Target: a volume per atom of 13.33 Å³, within 0.50 Å³. Candidates: 8 crystals that contain zinc. Each is calculated in turn with PBE, using the unnamed code.

Each candidate's mean atomic mass, known in advance, is given below.

```
candidate     structure  mean atomic mass (u)
Zn4CdSnO6            Cm                    49
ZnCd5SeS5          P3m1                    72
ScZn2Ge          P4/mmm                    62
ZnIn2GeO6         P-6m2                    46
Zn3Be2Te3S2          Cm                    66
ZnGeAsP      I2_12_12_1                    61
ZnCd3Te2Se2        Fmm2                   102
Zn3CdO4              Pm                    47
```

For crystals that contain zinc, a higher mean atomic mass has mostly gone with a larger volume per atom in earlier results, and the choice follows this. Starting with ScZn2Ge, the calculation gives 16.80 Å³. To lower the result, the next crystal has a lower mean atomic mass: Zn4CdSnO6, 49 u, giving 13.95 Å³. By a straight line through the last two points, the target lies near a mean atomic mass of 46 u. ZnIn2GeO6, with 46 u, comes closest and gives 12.48 Å³. Since the value is too low, the next candidate has a higher mean atomic mass: Zn3CdO4, with 47 u. Result: 13.36 Å³. This is the crystal sought, and the search stops here after four runs.